### Finding the biaxial strain in the (001) plane that gives ZrI4 (P-43m) the wanted density

To find the biaxial strain in the (001) plane that brings the density of ZrI4 (P-43m) to 4.371 g/cm³, within a tolerance of 0.004 g/cm³, a sequence of CHGNet 0.3.0+D3(BJ) calculations was run with the chgnet package. In practice this question can only be addressed at -2, -1, 0, +1 and +2 %, since these are the only settings at which runs are possible.

A calculation at 0 % provides the starting value of 4.415 g/cm³. The result so far was too high, and since stretching a crystal usually lowers its density, the next run used +1 %, which gave 4.378 g/cm³. The last step did not go far enough, so the search advances to +2 %, obtaining 4.357 g/cm³. The target of 4.371 g/cm³ falls between the results for +1 % and +2 %, two neighbouring settings, and since neither is within the tolerance, the search concluded without a match. The closest result is that of +1 %, at 4.378 g/cm³, while a straight line between the two points meets the target at about +1.3 %.